At what pressure does the lattice parameter a of FeNi (CsCl type) come to 2.879 Å, within 0.002 Å? Calculations with LAK in VASP will settle this. The calculations are limited to a fixed set of settings, namely 0, 2.5, 5 and 7.5 GPa, and no values in between are available.

A first run at 0 GPa yields 2.894 Å. The value so far is too high. Since pressure usually shortens the lattice parameters, the next setting should lie on the side this indicates, and so we take 2.5 GPa, which gives 2.880 Å. With this the target of 2.879 Å is reached within the tolerance, and the search ends after two runs.